The task is to find, among 10 crystals of space group R-3m, one with a Fermi velocity of 5.8 ×10⁵ m/s ± 0.2 ×10⁵ m/s. The candidates are calculated one after another with BLYP in SIESTA. All calculations used structures previously relaxed with PBEsol.

The following table gives the known mean atomic mass of every candidate.

```
candidate  mean atomic mass (u)
GeBiTe2                     134
RhRu3                       102
NiRu                         80
NiPt                        127
FeNi                         57
CoAg                         83
NiCu                         61
CoNi                         59
IrRu3                       124
Ag3Au                       130
```

Among crystals of space group R-3m, earlier results show a common trend: the higher the mean atomic mass, the higher the Fermi velocity, in most cases. This trend directs the search.

For FeNi, chosen first, the result is 3.7 ×10⁵ m/s. The last value is too low. Choosing a higher mean atomic mass leads to CoAg, with a mean atomic mass of 83 u, which gives 3.3 ×10⁵ m/s. Against the rule of thumb, CoAg lies further from the target than the previous candidate. Factors other than the mean atomic mass also play a part. The search continues. Since the value falls short of the target, we turn to a crystal with a higher mean atomic mass, RhRu3 (102 u). Its result is 5.8 ×10⁵ m/s. This crystal is the one sought, and the search ends.